At which biaxial strain in the (010) plane does the density of Ti2Al3Cu (Cm) reach 4.326 g/cm³, within 0.005 g/cm³? This was determined by MACE-MPA-0 calculations in MACE. Runs can be carried out at -1.5, -0.75, 0, +0.75 and +1.5 % and at no other settings.

A first calculation at 0 % gives a value of 4.351 g/cm³. The result up to this point is too high. Given that stretching a crystal usually lowers its density, the setting +1.5 % is taken next, and it gives 4.302 g/cm³. A linear estimate from the last two results places the target near +0.77 %, so the next run is made at +0.75 %, yielding 4.325 g/cm³. This agrees with the target of 4.326 g/cm³ within the tolerance, and the search ends after three runs.